At which pressure does the lattice parameter c of AlGaIn4As6 (Cm) reach 8.26 Å, within 0.01 Å? We answer this with LDA calculations in VASP 6.6.1. Settings available for runs: 0, 1, 2, 3 and 4 GPa. Intermediate values are not covered.

At 0 GPa, the calculation gives 8.34 Å.
The value so far is too high. Since pressure usually shortens the lattice parameters, the next setting is 1 GPa, which gives 8.30 Å.
A straight line through the two latest runs hits the target near 2.0 GPa, so the next run is at 2 GPa. It gives 8.26 Å.
With this result inside the tolerance, the search is complete.